We search 13 crystals of space group R3m for a Debye temperature of 415.9 K, within 20.0 K, calculating one candidate after another with GFN1-xTB in tblite 0.8.0. The mean atomic mass of each candidate is already known and listed here.

| candidate | mean atomic mass (u) |
|---|---|
| Si3Ge3SnC | 54.1 |
| GaAlP2 | 39.7 |
| Al3GaInP5 | 42.0 |
| B4SbAs2P | 43.2 |
| Al4As3P | 45.5 |
| Al5As2P3 | 37.8 |
| B5As2P3 | 29.7 |
| AlGa3InP5 | 50.6 |
| Ga5As2P3 | 59.1 |
| Ge5Sn2C | 76.6 |
| In4BiAsP2 | 100.6 |
| Al4SbAsP2 | 45.8 |
| Al2GaIn2P5 | 50.8 |

Among crystals of space group R3m, a higher mean atomic mass has mostly gone with a lower Debye temperature in earlier results. That guides which candidate we try. First up is Al3GaInP5, which gives 391.1 K. Since that is too low, we choose GaAlP2, with a lower mean atomic mass of 39.7 u, and obtain 421.7 K. So this crystal is the one we were looking for.